In this example we want to find the biaxial strain in the (001) plane at which the density of WMo (Cmme) comes to 14.970 g/cm³, within 0.030 g/cm³. We answer this with calculations using EAM in LAMMPS 22 Jul 2025. Only -1.5, -0.75, 0, +0.75 and +1.5 % are available as settings for the runs, and any answer must be chosen from among them.

We begin with a first run at 0 %, which gives 14.721 g/cm³. Since the result so far is too low and since stretching a crystal usually lowers its density, the sensible next step is -0.75 %. Running it gives 14.852 g/cm³. Using a straight line through the last two points, we estimate that the target lies at about -1.43 %. The run at -1.5 %, the nearest available setting, yields 14.987 g/cm³. That result is close enough to the target, 14.970 g/cm³, and the search ends after three runs.